Target: a mean nearest-neighbour distance of 1.955 Å for MgZn3O4 (P3m1), within 0.001 Å. The biaxial strain in the (0001) plane is varied in rigid-ion Morse runs with LAMMPS. Runs are possible only at -2, -1, 0, +1 and +2 %.

The first run, at 0 %, gives 1.967 Å. The current result is too high. This points to −2 %, because stretching a crystal usually moves its atoms apart, and the run at −2 % gives 1.955 Å. That is close enough to the target of 1.955 Å, and the search stops after two runs.